Adjustment of biaxial strain in the (001) plane toward a set minimum direct gap for AlB3As4 (P-43m)

The target was a minimum direct gap of 1.464 eV for AlB3As4 (P-43m), within 0.020 eV, reached by varying the biaxial strain in the (001) plane. The calculations used HSE06 in PySCF. The calculations used structures relaxed beforehand with PBEsol. Runs were possible only at -4.5, -3, -1.5 and 0 %.

Run 1 was made at 0 % and gave 1.558 eV. An initial value above the target, obtained at the limit of the range, left settings on only one side to try. Next was −3 %: 1.310 eV.

A straight line through the last two runs reached the target at about −1.1 %. The nearest available setting, −1.5 %, gave 1.457 eV. As this lay within the tolerance, the search stopped here, having used three runs.